To find a crystal with an effective electron mass of 0.34 mₑ (tolerance 0.01 mₑ) among 11 crystals that contain selenium, we calculated candidates individually with LDA in GPAW with local orbitals. All calculations were performed on structures relaxed beforehand with PBE+D3(BJ).

For each candidate, the table below lists the band gap from earlier calculations.

```
candidate         band gap (eV)
W3MoSe2S6 (Cm)            0.759
Sn3Se4S2 (Cm)             0.437
WSeS (P-3m1)              0.649
Al3Ga5Se8 (P3m1)          0.909
WMoSe2S2 (P-6m2)          0.772
W4Te3Se5 (P3m1)           0.551
Al4Se3S (P3m1)            1.075
Al4Te2SeS (Cm)            0.713
BiAsTeSe2 (R3m)           0.375
Ga4Te2SeS (Cm)            0.429
Sn3SeS5 (P3m1)            0.679
```

In earlier results for crystals that contain selenium, those with a larger band gap were mostly found to have a larger effective electron mass, and the candidates were selected accordingly.

We began with Al3Ga5Se8, whose effective electron mass comes out as 0.47 mₑ.

With the value above the target, we turned to Sn3SeS5, whose band gap is smaller at 0.679 eV, giving 0.35 mₑ.

With this result within the tolerance, the crystal meets the target of 0.34 mₑ, and no further candidates were examined.